Tuning the c-axis phonon-limited resistivity at 300 K of YB2 (P6/mmm) by pressure

At what pressure would the c-axis phonon-limited resistivity at 300 K of YB2 (P6/mmm) reach 14.72 μΩ cm, within 0.08 μΩ cm? Calculations with r2SCAN in the unnamed code were used to find out. Only a fixed set of settings was available for the simulations: 0, 3, 6 and 12 GPa.

The first run, at 0 GPa, gave 15.68 μΩ cm. The first run had used the setting at one end of the range, and its value came out too high. That left only settings on one side, so the next run used 3 GPa, which gave 15.13 μΩ cm.

Fitting a straight line to the last two runs gave an estimate of about 5.2 GPa. The closest available setting was 6 GPa, and it yielded 14.69 μΩ cm. That settled it. The result lay within the tolerance, and three runs had been enough.